# Cs4SnS4 (P-43m): search over share of S replaced by Te for a target band gap

Question for this entry: at which share of S replaced by Te does the band gap of Cs4SnS4 (P-43m) come to 1.403 eV (within 0.050 eV)? I answer it with PBEsol runs in GPAW 26.7.0. My runs have to be done at one of 0, 25, 50, 75 and 100 %.

At 100 % the result is 1.248 eV.

My starting point was already at the end of the range, and the result there was too low. That leaves only one direction to go, so the next run was 75 %, which gave 1.372 eV. That matches 1.403 eV within tolerance. Done.